Using PET-OMAD-S in UPET, we look for the share of Sn replaced by Pb that brings the lattice parameter c of SiGeSn2 (Pmm2) to 6.178 Å, within 0.030 Å. Keep in mind, though, that runs are possible at 0, 25, 50 and 100 % and nowhere in between.

Beginning at 50 %, the result is 6.290 Å. That is too high, and from a single run we can't tell which way to move, so the second run goes at 25 %. It gives 6.178 Å. That result is within the tolerance, and the search ends.